For GaAlN2 (P3m1), we look for the biaxial strain in the (0001) plane at which the band gap comes to 3.664 eV within 0.020 eV. All runs use HSE06@PBE and are done in GPAW. The geometries used here come from an earlier relaxation with PBE. Runs can be done at 0, +1.2, +2.4 and +3.6 %, but not at any setting in between or beyond.

The search begins at +3.6 %, with a result of 3.184 eV. Starting at one end of the range gave a value below what we want. From here the search can only go one way, so we try +2.4 %. The result is 3.407 eV. Drawing a straight line through the last two points puts the target near +1.0 %, so we run at +1.2 %, the closest setting available, and get 3.541 eV. A straight line through the last two runs reaches the target at about +0.1 %. The nearest available setting is 0 %, which gives 3.651 eV. That is close enough to the target of 3.664 eV, so the search ends after four runs.